At which pressure does the lattice parameter a of Ca2TaBiO6 (I4/m) reach 5.693 Å, within 0.008 Å? MACE-MPA-0 calculations in MACE answer this. Calculations are available only at 0, 2.5, 5 and 10 GPa.

The first run, at 0 GPa, gives 5.857 Å. The value so far is too high. Since pressure usually shortens the lattice parameters, the next run uses 2.5 GPa, which gives 5.811 Å.

Drawing a straight line through the last two points puts the target near 8.9 GPa. At 10 GPa, the nearest available setting, the value is 5.692 Å. That result meets the target of 5.693 Å within the tolerance. The search stops after three runs.